## Selecting one of the crystals of space group I4/mcm that contain oxygen by its band gap

A crystal with a band gap of 1.368 eV, within 0.100 eV, is sought among 9 crystals of space group I4/mcm that contain oxygen. One candidate at a time is calculated with PBEsol in Quantum ESPRESSO. Previous calculations give the formation energy of all candidates. They are shown in the following table.

```
candidate,formation energy (eV/atom)
MgMnO3,-2.0208
SrZrO3,-3.3931
MgHfO3,-2.9455
SrTiO3,-3.2785
ZrPb3O5,-1.7050
SrHfO3,-3.4847
PbTiO3,-2.3899
CaRuO3,-1.8749
ScInO3,-2.0473
```

For crystals of space group I4/mcm that contain oxygen, earlier results link the formation energy to the band gap. Those with a higher formation energy mostly have a smaller band gap. The search makes use of this trend.

Starting with CaRuO3, the result is 0.000 eV.

The value lies below the target. The next choice is PbTiO3, with a lower formation energy of -2.3899 eV/atom. It gives 1.505 eV.

This result is too high, so the next candidate should have a higher formation energy. It is ScInO3, with a formation energy of -2.0473 eV/atom, and gives 1.361 eV.

The crystal therefore meets the target. No further candidates were examined.